Matching a set formation energy within crystals that contain lanthanum

Which of these 14 crystals that contain lanthanum has a formation energy of −2.957 eV/atom, within 0.100 eV/atom? We find out by calculating one candidate after another with HSE06 in the unnamed plane-wave code.

For each candidate we already have the mean atomic mass:

```
candidate            mean atomic mass (u)
La2CuAu (P4/mmm)                   134.58
Ba2LaTaO6 (Fm-3m)                   69.05
LaZnPO (P4/nmm)                     62.82
La2CdCu (P4/mmm)                   113.44
LaGaO3 (R-3c)                       51.33
LaLuS3 (Pnma)                       82.01
LaAlGa (P-6m2)                      78.54
La3YO (Pm-3m)                      104.33
LaGa3Pt (I4mm)                     108.63
LaLu3Al4O12 (Im-3m)                 48.19
LaO2 (I4/mmm)                       56.97
La3MgO (Pm-3m)                      91.41
La2NiSe4 (I4/mmm)                   93.20
La2CuAg (P4/mmm)                   112.31
```

Among crystals that contain lanthanum, a higher mean atomic mass has mostly gone with a higher formation energy in earlier results, so the search uses that.

LaGa3Pt first. Its formation energy is −0.963 eV/atom.

Above target. Next is LaO2, with a lower mean atomic mass of 56.97 u. Result: −2.268 eV/atom.

Since that is too high, we pick a crystal with a lower mean atomic mass, namely LaLu3Al4O12 at 48.19 u. It gives −3.281 eV/atom.

Join the last two results with a straight line and the target falls at a mean atomic mass near 51.00 u. We take LaGaO3, with 51.33 u, and get −2.797 eV/atom.

After four runs, the search ends without a match. The rule behind the search, together with the results, puts the mean atomic mass of the wanted crystal between 48.19 u and 51.33 u, and no candidate we have not yet tried lies in that interval. The nearest result was for LaGaO3, with −2.797 eV/atom.